We seek, among 10 single layers, one whose ionisation energy is 5.381 eV within 0.090 eV, calculating the ionisation energy of one candidate at a time with HSE06 in VASP. The geometries used here come from a relaxation with rev-vdW-DF2. For each candidate, the band gap is already available from earlier calculations:

| candidate | band gap (eV) |
|---|---|
| CoIrCl6 | 2.59 |
| GeC | 2.88 |
| BAs | 1.19 |
| CdPSe3 | 2.38 |
| Sn2TeSe | 0.68 |
| Ti2Tl2AsPSe10 | 1.75 |
| MoTe2 | 1.63 |
| NiO2 | 2.99 |
| ZnBi2Te4 | 0.97 |
| WMoTe4 | 1.58 |

In earlier results for single layers, the ionisation energy is mostly higher where the band gap is larger. This is used to select among the candidates. The first candidate is WMoTe4. Its ionisation energy: 5.094 eV. Below the target, so the choice moves to a larger band gap. Ti2Tl2AsPSe10 (1.75 eV) gives 6.163 eV. Linear estimate from the last two results: band gap about 1.63 eV. Closest remaining candidate: MoTe2, at 1.63 eV. Result: 5.217 eV. After three runs, the search ends without a match. The results and the search rule place the required band gap between 1.63 eV and 1.75 eV, and none of the untried candidates falls in that range. The nearest value obtained is MoTe2's, 5.217 eV.